To find a density of 3.4 g/cm³ within 0.2 g/cm³ among 10 crystals that contain arsenic, candidates are calculated one at a time with PBEsol in VASP. The known mean atomic mass of the candidates is as follows:

```
candidate      structure  mean atomic mass (u)
CuPd5As2P2          Fmm2                    81
Cd4SiGe3As4P4         P1                    70
Al4GaAs3P2         I-4m2                    46
Cs4NiAs2Cl12        R-3m                    61
CoIrAsP             Pmm2                    89
MnCrNi2As2         P-62m                    62
Al3Ga3Sb5As         P3m1                    81
Na2Mn2BiAs          P4mm                    73
Nb2W2As3P5            Cm                    78
AlB3Sb2As2          Cmm2                    57
```

Among crystals that contain arsenic, a higher mean atomic mass has mostly gone with a higher density in earlier results. The choice is guided by this.

First, Cd4SiGe3As4P4 is calculated, giving 5.0 g/cm³. Being too high, the result calls for a lower mean atomic mass. Cs4NiAs2Cl12, with 61 u, gives 3.7 g/cm³. Linearly, the last two results point to a mean atomic mass of about 59 u. Among the remaining candidates, AlB3Sb2As2 (57 u) is closest. It gives 5.2 g/cm³. AlB3Sb2As2 moved away from the target despite the rule of thumb, showing that the mean atomic mass does not decide alone. The search continues. A lower mean atomic mass should lower the result, so Al4GaAs3P2 (46 u) is calculated next, giving 3.5 g/cm³. This crystal matches the target of 3.4 g/cm³ within tolerance and is the one sought, found after four runs.